Calculations with MS2 in VASP were used to find the biaxial strain in its plane that brings the minimum direct gap of Bi3SbTe6 (single layer) to 1.123 eV within 0.004 eV. Within this data set, the setting takes the values 0, +0.8, +1.6 and +3.2 % only.

The first run, at +3.2 %, gives 1.115 eV. An end setting was used first and its value is too low. Only one side is left to search, and +0.8 % comes next, with 1.194 eV. The target is bracketed by the runs at +0.8 % and +3.2 %. A run at +1.6 %, between them, yields 1.133 eV. The search ends without a setting within the tolerance. The target of 1.123 eV falls between the results at +1.6 % and +3.2 %, which are neighbours. Of these, +3.2 % comes closest with 1.115 eV. A linear estimate puts the target at about +2.49 %.